## Density of Li2AgCl3 (Immm) as a function of biaxial strain in the (100) plane

To find the biaxial strain in the (100) plane that gives Li2AgCl3 (Immm) a density of 3.46 g/cm³ (within 0.01 g/cm³), we ran a series of PBEsol calculations in Quantum ESPRESSO. Only the settings 0, +0.8, +1.6 and +2.4 % can be used here, so any value in between has to be judged from these runs.

A first calculation at +2.4 % returns 3.43 g/cm³.

At this point the result is too low. It is known that stretching a crystal usually lowers its density. Following that, the next run uses +0.8 %, and the value there is 3.49 g/cm³.

Fitting a straight line to the last two runs gives about +1.60 %. The nearest available setting, +1.6 %, yields 3.46 g/cm³.

This falls inside the tolerance, so no further runs are needed. In total the search took three runs.